At which pressure does Ge8Se5S3 (C2/m) reach a lattice parameter b of 7.837 Å, within 0.004 Å? We answer that by running PBE calculations in GPAW. Keep in mind that the choices are 0, 0.5, 1 and 1.5 GPa. We can't do a run at any other setting.

We start at 0 GPa and get 7.870 Å. So far the result is too high. The physics helps here: pressure usually shortens the lattice parameters. Following that, we pick 0.5 GPa, which comes out at 7.850 Å.

If you draw a straight line through the last two points, it reaches the target near 0.82 GPa. So we go to 1 GPa, the closest available, and get 7.829 Å. No available setting hits the target. The results for 0.5 GPa and 1 GPa, which are next to each other, lie on either side of 7.837 Å, but both fall outside the tolerance. The closest is 1 GPa, with 7.829 Å. Linear interpolation between them gives about 0.81 GPa.